## Which of the films that contain nitrogen has the wanted electron affinity

Goal: an electron affinity of 1.41 eV, to within 0.10 eV. The candidates are 10 films that contain nitrogen. PBEsol calculations in GPAW are run for one at a time. Before these calculations, the crystal structures had been relaxed with another method, r2SCAN. Earlier calculations give the band gap of each candidate. The table lists them.

```
candidate,crystal structure,film,band gap (eV)
B3P2N(100),Imm2,9.0 Å,1.010
AlN(001),rock salt,6.1 Å,3.548
B4PN3(010),Cm,6.8 Å,1.138
NaTaN2(11-20),R-3m,7.8 Å,0.760
Si2GeN4(010),P2_1/m,7.4 Å,0.967
CsCSN(100),Pnma,15.9 Å,4.201
NaNO2(100),Imm2,3.5 Å,2.853
Ga2AsN(11-20),P3m1,7.1 Å,0.658
Si2N2O(010),Cmc2_1,11.1 Å,3.260
LiSi2N3(110),Cmc2_1,13.8 Å,3.655
```

Earlier results for films that contain nitrogen show a trend. Those with a larger band gap mostly have a smaller electron affinity. This guides the choice.

First up: NaNO2(100), with an electron affinity of 2.85 eV. Too high. We move to a larger band gap and pick LiSi2N3(110) (3.655 eV). The result is 1.70 eV. Above target, so the search turns to a larger band gap. CsCSN(100) has 4.201 eV and gives 1.32 eV. The result matches 1.41 eV within the tolerance. The search among the crystals stops here.